## Looking through elemental crystals for the right density of states near the Fermi level

To find which of 9 elemental crystals reaches a density of states near the Fermi level of 0.6 states/eV per atom (within 0.1 states/eV per atom), I calculated candidates one after the other using PBE+D3(BJ) in CP2K 2026.2.

The table below collects the mean nearest-neighbour distance of the candidates from earlier calculations.

```
candidate      mean nearest-neighbour distance (Å)
Ba (bcc)                                      4.31
Bi (Pm-3m)                                    3.25
Ca (bcc)                                      3.79
Mg (bcc)                                      3.08
Ca (fcc)                                      3.88
Ge (I4_1/amd)                                 2.67
Sn (I4/mmm)                                   3.30
Au (hcp)                                      2.89
Ag (hcp)                                      2.88
```

For elemental crystals, previous results suggest that the mean nearest-neighbour distance and the density of states near the Fermi level mostly rise together. Candidates with a larger mean nearest-neighbour distance should therefore have a higher density of states near the Fermi level, and I chose on that basis.

Ca (bcc) came first and gave 1.4 states/eV per atom.

Since the result was too high, I moved to a crystal with a smaller mean nearest-neighbour distance, Ge (2.67 Å), and got 0.4 states/eV per atom.

A linear estimate from the last two results gives a mean nearest-neighbour distance of about 2.89 Å. The nearest candidate still left was Au (2.89 Å), which gave 0.3 states/eV per atom.

Contrary to the rule of thumb, Au ended up further from the target, so other things besides the mean nearest-neighbour distance matter too. Since the result was too low, I moved to a crystal with a larger mean nearest-neighbour distance, Bi (3.25 Å), and got 0.5 states/eV per atom.

That puts it within the tolerance, so I stopped the search with this crystal.